## How the pressure sets the lattice parameter c of YNbO4 (Cmmm)

At what pressure does the lattice parameter c of YNbO4 (Cmmm) reach 3.217 Å, to within 0.001 Å? Calculations with PBE in Quantum ESPRESSO answer the question. The choice is limited, as the calculations can be carried out only at 0, 2.5, 5 and 7.5 GPa.

The opening run is made at 0 GPa and returns 3.245 Å. Because pressure usually shortens the lattice parameters, a value that is too high points towards 5 GPa. Running that setting yields 3.225 Å. Drawing a straight line through the two most recent results puts the target near 7.0 GPa. We run at 7.5 GPa, the closest setting on offer, and get 3.217 Å. That lies within the tolerance, and no further runs are needed.

The table below lists every calculation described above, in the order in which it was carried out.

| pressure (GPa) | c (Å) |
|---|---|
| 0 | 3.245 |
| 5 | 3.225 |
| 7.5 | 3.217 |